Using UPET at the PET-OMat-S level, we looked for a crystal among 17 crystals that contain strontium whose maximum zone-centre phonon frequency without LO shift is 591 cm⁻¹, within 20 cm⁻¹, one calculation at a time. Earlier calculations give the bulk modulus of each candidate:

| candidate | structure | bulk modulus (GPa) |
|---|---|---|
| SrMgO2 | Pnma | 99.10 |
| Sr2TiCrO6 | P4/mmm | 156.96 |
| BaSrZnAs2 | P3m1 | 35.11 |
| SrCd3Se4 | Pm-3m | 53.18 |
| SrCdSn2P4 | I-4 | 41.98 |
| SrCdGe | P-6m2 | 39.07 |
| Sr2FeTeO6 | Fm-3m | 119.36 |
| SrMgGe | P-6m2 | 31.83 |
| SrCaH4 | Pmn2_1 | 40.68 |
| SrAg2S2 | P-3m1 | 55.79 |
| SrMnFeSbO6 | R3 | 116.45 |
| Sr2NbAlO6 | P4/mmm | 163.30 |
| SrSnO3 | cubic perovskite | 142.09 |
| SrZrGa2Pb2 | Amm2 | 39.75 |
| Sr2AgAuP2 | P-6m2 | 60.40 |
| CsSrAl7Ge | P4mm | 42.62 |
| RbSr3AsSe2 | P4/mmm | 27.94 |

The choice is guided by earlier results for crystals that contain strontium: in these, a higher bulk modulus usually comes with a higher maximum zone-centre phonon frequency without LO shift. Starting with BaSrZnAs2, we obtain 179 cm⁻¹. The result is below the target, so we moved to SrMgO2, whose bulk modulus is higher at 99.10 GPa. It gives 547 cm⁻¹. Linearly, the target should lie at a bulk modulus of about 106.75 GPa. The nearest remaining crystal is SrMnFeSbO6 (116.45 GPa), which gives 590 cm⁻¹. This meets the target of 591 cm⁻¹, so it is the crystal in question.